**Adjustment of biaxial strain in the (001) plane toward a set mean nearest-neighbour distance for Fe2CoPd (Cmmm)**

At which biaxial strain in the (001) plane does the mean nearest-neighbour distance of Fe2CoPd (Cmmm) come to 2.474 Å, within 0.001 Å? This was answered with PET-OMat-S calculations in UPET 0.3.1. Runs were possible only at 0, +0.5, +1 and +1.5 %.

The first run, at +1.5 %, gave 2.486 Å. It is known that stretching a crystal usually moves its atoms apart. Because the current value was too high, +0.5 % was chosen next. It gave 2.474 Å. As this lay within the tolerance, the search stopped here, having used two runs.